Searching crystals of space group Immm that contain silicon for a target shear modulus

Which of 11 crystals of space group Immm that contain silicon has a shear modulus of 129.0 GPa, within 4.0 GPa? The shear modulus is determined for one candidate at a time with UPET using PET-OMat-S.

Earlier calculations provide the mean nearest-neighbour distance for every candidate, as summarised below.

| candidate | mean nearest-neighbour distance (Å) |
|---|---|
| Ni4PtSi10 | 2.363 |
| NbWSi2 | 2.544 |
| Ni4IrSi10 | 2.354 |
| TiVSi2 | 2.538 |
| TaNbSi2 | 2.602 |
| Ni4PdSi10 | 2.364 |
| Co2NiPd2Si10 | 2.344 |
| TiW3Si8 | 2.622 |
| CoPd2Si6 | 2.367 |
| Ni4RuSi10 | 2.349 |
| Nb2MoSi6 | 2.646 |

Since earlier results for crystals of space group Immm that contain silicon show that those with a larger mean nearest-neighbour distance mostly have a higher shear modulus, the mean nearest-neighbour distance of each candidate offered a guide to where its shear modulus would lie.

1. The search starts with NbWSi2, for which the calculation gives 67.6 GPa.
2. Since the target is undershot, the next candidate is Nb2MoSi6, whose mean nearest-neighbour distance is larger at 2.646 Å, and it returns 131.3 GPa.

The crystal thus satisfies the requirement, and the search concluded after two runs.